### Si3Ge (P3m1): thickness of a hydrogen-capped film with (11-20) faces for a specified ionisation energy

Task: find the thickness of a hydrogen-capped film with (11-20) faces at which the ionisation energy of Si3Ge (P3m1) reaches 4.800 eV, within 0.060 eV. Calculations with PBEsol in VASP answer this. Geometries come from an earlier relaxation with PBE. The available settings are limited to 3.9, 7.8, 11.7 and 15.6 Å. No other values can be run.

Starting at 11.7 Å gives 4.529 eV. This is too low, and one run does not show which direction raises it. A second run at 15.6 Å gives 4.395 eV. Wrong direction. A run at 7.8 Å, on the other side, gives 4.817 eV. That meets the target within the tolerance. The search stops here after three runs.